Among 8 crystals of space group I-42m, one is sought whose band gap is 0.769 eV within 0.070 eV. Calculations with r2SCAN+D3(BJ) in GPAW are run on one candidate after another. We have the volume per atom for all candidates from earlier calculations. They are listed here.

```
candidate   volume per atom (Å³)
ZnGa2S4                     20.4
AlCd2AgSe4                  26.3
Si3GeS8                     21.1
CdAu2SiTe4                  30.3
LiAlCd2Se4                  25.5
Al4SbAs3                    24.1
Al4As3P                     22.0
ZnBe3O4                      7.9
```

The choice is guided by earlier results for crystals of space group I-42m. There, crystals with a larger volume per atom mostly had a smaller band gap.

The search opens with LiAlCd2Se4, whose band gap is 2.247 eV. That is too high, so next is a crystal with a larger volume per atom. This is CdAu2SiTe4, at 30.3 Å³, and it gives 0.000 eV. By a linear estimate, the target needs a volume per atom of about 28.7 Å³. Among the remaining crystals, AlCd2AgSe4 is closest at 26.3 Å³. Its result is 1.322 eV. The window for the volume per atom is 26.3 Å³ to 30.3 Å³, based on the results so far and the rule guiding the search. Checked against the untried candidates, it comes up empty. The nearest value we found was 1.322 eV, for AlCd2AgSe4. The search ends without a match.